For Ti3Co3Si2Ge (P-6), the strain along [1-100] under uniaxial stress is sought at which the uniaxial stress comes to 2.61 GPa, with a tolerance of 0.60 GPa. The runs are LDA calculations performed in VASP. Within the present scheme, calculations are possible exclusively at -2.4, -1.2, +1.2 and +2.4 %.

At −1.2 %, the first calculation yields −3.06 GPa.

The current value is too low. It is known that more stretching needs more tensile stress. The search therefore moves to +2.4 %, which yields 5.37 GPa.

The straight line through the two most recent results meets the target at roughly +1.2 %. At +1.2 %, the nearest setting that can be used, the calculation gives 2.82 GPa.

With this result inside the tolerance, the search ends.